We want to find the strain along [100] under uniaxial stress at which Sc2Al2InN5 (Immm) has a volume per atom of 10.292 Å³, to within 0.020 Å³, using PBEsol in VASP 6.6.1. Only the settings -3, -1.5, 0, +1.5 and +3 % are available for runs, so the search is limited to these.

At +1.5 %, the first calculation yields 10.569 Å³. Our current value is too high. Physics points the way here: stretching a crystal usually gives it more volume. Following that, we moved to -1.5 % and obtained 10.383 Å³. From a straight line through the previous two points, the target should lie at roughly -3.0 %. Running at the nearest setting, -3 %, gives 10.293 Å³. This meets the tolerance, and the search is finished.